Which of the silicon-doped crystals has the wanted maximum gap near the Fermi level

We now ask which of 11 silicon-doped crystals has a maximum gap near the Fermi level of 0.703 eV, within 0.050 eV. The maximum gap near the Fermi level is calculated with PBEsol in GPAW, one candidate at a time.

The table below summarizes the distance to the site's neighbours of each candidate, taken from earlier calculations.

| candidate | crystal structure | defect | mean distance to neighbours (Å) |
|---|---|---|---|
| GeB12C2 | Cm | Si-doped, cell of 30 atoms | 2.119 |
| Al2Ga2SbAs3 | P-4m2 | Si-doped, cell of 32 atoms | 2.451 |
| CuBS2 | I-42d | Si-doped, cell of 32 atoms | 2.161 |
| Ga3AlAs4 | Pm | Si-doped, cell of 32 atoms | 2.401 |
| Al2InAsP2 | P3m1 | Si-doped, cell of 24 atoms | 2.418 |
| Li2AlInSe4 | I-4 | Si-doped, cell of 32 atoms | 2.398 |
| AlIn2AsP2 | I-4m2 | Si-doped, cell of 30 atoms | 2.541 |
| Al5InAs6 | Cm | Si-doped, cell of 24 atoms | 2.426 |
| Ge3SnSe8 | P-4 | Si-doped, cell of 24 atoms | 2.288 |
| GeO2 | P4_2/mnm | Si-doped, cell of 24 atoms | 1.820 |
| HfO2 | P2_1/c | Si-doped, cell of 24 atoms | 2.030 |

Among silicon-doped crystals, a larger distance to the site's neighbours has mostly gone together with a smaller maximum gap near the Fermi level in earlier results. This helps us decide which candidate to try next.

We start the search with Si-doped Al2Ga2SbAs3 and obtain 0.632 eV. Since the value is too low, the next candidate should have a smaller distance to the site's neighbours. We take Si-doped Al2InAsP2, with 2.418 Å, which gives 0.741 eV. The value for Si-doped Al2InAsP2, 0.741 eV, lies within the tolerance, and we stop after two runs.